## Screening crystals of three elements for a target band gap

Which of these 11 crystals of three elements comes to a band gap of 0.38 eV within 0.08 eV? Candidates are taken one at a time, with TASK calculations in GPAW 26.7.0. These runs used structures relaxed previously with PBEsol. The mean atomic mass of every candidate is already known and is listed below.

| candidate | structure | mean atomic mass (u) |
|---|---|---|
| AlGa2N3 | Cc | 35 |
| Mg3Cd3Sb4 | P-42m | 90 |
| In2SbAs | P-4m2 | 107 |
| In2SbAs | P3m1 | 107 |
| AlInP2 | P3m1 | 51 |
| TiNiSn | half-Heusler | 75 |
| NaLiS2 | P3m1 | 24 |
| Mg3Cd3As4 | P-42m | 71 |
| GaAlP2 | R3m | 40 |
| Si4GeSn | Imm2 | 51 |
| ZrPdSn | half-Heusler | 105 |

Previous results suggest that, for crystals of three elements, the band gap is mostly smaller where the mean atomic mass is higher. Candidates are picked with this in mind. First up is TiNiSn, which gives 0.64 eV. That is too high, so a crystal with a higher mean atomic mass is next: Mg3Cd3Sb4, whose mean atomic mass is 90 u. It gives 0.34 eV. That matches the target of 0.38 eV. Search closed after two runs.